Which of 10 crystals of four elements has an effective electron mass of 0.33 mₑ, within 0.02 mₑ? We answer this by calculating candidates one by one with PBEsol in VASP 6.6.1. Earlier calculations give the minimum direct gap for every candidate, as listed in the following table.

```
candidate  structure  minimum direct gap (eV)
ZrSi4GeN8      F-43m                    3.140
Li2TaAsO6         R3                    3.305
Mg3HgSeS3         Pm                    1.311
SiGeSn2O8       Imm2                    1.642
Sr2ZrPbO6       P4/m                    1.675
ZrWH2O6          R-3                    2.474
Sr3ZrTiO7       I4mm                    2.095
Cd2GeSnO6         R3                    0.827
LaLu2YO6          Pm                    3.531
LaSc5GaN7         Cm                    0.799
```

Earlier results for crystals of four elements show that those with a larger minimum direct gap mostly have a larger effective electron mass. This guides the choice of the next candidate. We begin with LaLu2YO6, which gives 0.59 mₑ. The result is too high. Following the rule of thumb, we pick ZrWH2O6, which has a smaller minimum direct gap of 2.474 eV, and obtain 0.59 mₑ. This is too high, so we turn to a crystal with a smaller minimum direct gap: Mg3HgSeS3, with 1.311 eV. It gives 0.18 mₑ. Following a straight line through the previous two results leads to a minimum direct gap of about 1.736 eV, so the next candidate is Sr2ZrPbO6, at 1.675 eV. It gives 0.33 mₑ. That settles the search: this crystal is the one that was looked for.